**Among crystals that contain lanthanum, one crystal with the wanted density**

This search covers 14 crystals that contain lanthanum. The target is a density of 12.1 g/cm³, within 0.1 g/cm³, calculated with MACE-MPA-0 in MACE 0.3.16 for one candidate at a time.

Each candidate's mean atomic mass is known beforehand and given in the table.

| candidate | mean atomic mass (u) |
|---|---|
| LaAu2 (Imma) | 177.6 |
| LaTiTeO2 (P4/mmm) | 69.3 |
| La3LuO6 (P3m1) | 68.8 |
| La4BiSbO4 (P4/mmm) | 95.0 |
| La2YTaO7 (Cmmm) | 60.0 |
| La2NiSiS6 (P4/mmm) | 55.7 |
| LaTi2BiO6 (Pmm2) | 54.0 |
| LiLa2ZnIn2 (P-6m2) | 96.6 |
| La2YSc3O9 (P4/mmm) | 43.0 |
| LaPdSn (half-Heusler) | 121.3 |
| LaAg (CsCl type) | 123.4 |
| La2AlFeO6 (Fm-3m) | 45.7 |
| LaGdTeO2 (P3m1) | 91.2 |
| K2La2BiSb (Pmm2) | 114.5 |

The choice is guided by earlier results for crystals that contain lanthanum: in these, a higher mean atomic mass mostly accompanies a higher density. Starting with LiLa2ZnIn2, the result is 6.1 g/cm³. The value lies below the target. The next candidate has a higher mean atomic mass: LaAu2, at 177.6 u, which gives 12.1 g/cm³. This matches the target of 12.1 g/cm³ within the tolerance, so the search is complete.